Using VASP 6.6.1 with PBEsol, several runs were made to find the biaxial strain in the (001) plane at which Ge2Sb2Te5 (Cm) has a density of 6.323 g/cm³, allowing a difference of 0.020 g/cm³. No settings other than -3, -2, -1 and 0 % can be used in the calculations.

A first run is made at −2 %, and it gives 6.535 g/cm³. Because stretching a crystal usually lowers its density, and the value at this point is too high, it makes sense to move to 0 %. This run gave 6.333 g/cm³. This result is close enough to the target of 6.323 g/cm³, and the search stops after two runs.